# Locating the biaxial strain in the (001) plane at which Na2S (antifluorite) reaches a set band gap

For Na2S (antifluorite), which biaxial strain in the (001) plane brings the band gap to 2.39 eV, within 0.01 eV? Each trial is a PBE calculation in VASP. The available settings are -0.5, 0, +0.5 and +1 %. There are no runs at any other setting.

Starting point: 0 %, which gives 2.46 eV. That is too high, and one run does not tell us which way to go. So a second run at +0.5 %: it gives 2.42 eV. A linear estimate from the last two runs gives about +0.87 %. The closest available setting is +1 %, and it gives 2.39 eV. That is close enough to 2.39 eV, within the tolerance, so the search ends after three runs.